Here the aim is to adjust the pressure until the maximum atomic spin moment of CrPI (P-6m2) comes within 0.01 μB of 3.50 μB. Each run is a calculation with rev-vdW-DF2 in VASP 6.6.1. The available settings are limited to 0, 2, 4 and 8 GPa, and the answer must be sought among these.

A first calculation is made at 2 GPa. The result is 3.53 μB. So far the result is too high. To find out which direction lowers it, we try 4 GPa and obtain 3.46 μB. At this stage we have tried the neighbouring settings 2 GPa and 4 GPa. The target of 3.50 μB lies between their results, but neither falls within the tolerance, so the search stops here. The nearest result belongs to 2 GPa and equals 3.53 μB. A linear estimate places the target at roughly 2.9 GPa.